**Search over strain along [110] under uniaxial stress for a target volume per atom of HgTe (zinc blende)**

Target: a volume per atom of 36.665 Å³ (tolerance 0.020 Å³) for HgTe (zinc blende), to be reached by adjusting the strain along [110] under uniaxial stress. Method PBE, code VASP 6.6.1. The choice of setting is restricted to -1.6, -0.8, 0, +0.8 and +1.6 %.

The first run, at +0.8 %, gives 36.960 Å³.

The result so far is too high, and stretching a crystal usually gives it more volume. This points to −0.8 %. Result: 36.763 Å³.

A linear estimate from the last two runs puts the target near −1.60 %. The next run is at −1.6 %, the closest setting available, and gives 36.652 Å³.

That meets the target of 36.665 Å³. Search complete.